Here the question is which of 12 crystals that contain antimony has a minimum direct gap of 0.73 eV, within 0.10 eV. To answer it, I calculate the minimum direct gap with LAK in VASP, one crystal at a time. From earlier calculations I already know the volume per atom of each candidate:

```
candidate              volume per atom (Å³)
TiCoSb (half-Heusler)                  17.3
TlSbO3 (R-3)                           18.6
AlIn3Sb4 (Pm)                          35.7
IrSbS (P2_13)                          19.5
Ti4CoIr3Sb4 (P-43m)                    19.2
CoSb3 (Im-3)                           24.6
Ba2BiSbO6 (C2/m)                       16.1
Ca3SbN (Pm-3m)                         23.3
Al2SbAs (P-4m2)                        27.0
InBSbP (P3m1)                          22.8
InBSbAs (R3m)                          24.4
KMgSb (P4/nmm)                         32.3
```

Earlier results on crystals that contain antimony link a larger volume per atom to a smaller minimum direct gap in most cases, and I rely on that when picking candidates. First I calculate TiCoSb, which gives 1.93 eV. Too high, so the next candidate should have a larger volume per atom. I pick Ca3SbN, with 23.3 Å³, which gives 0.69 eV. That matches the target of 0.73 eV, and I stop after two runs.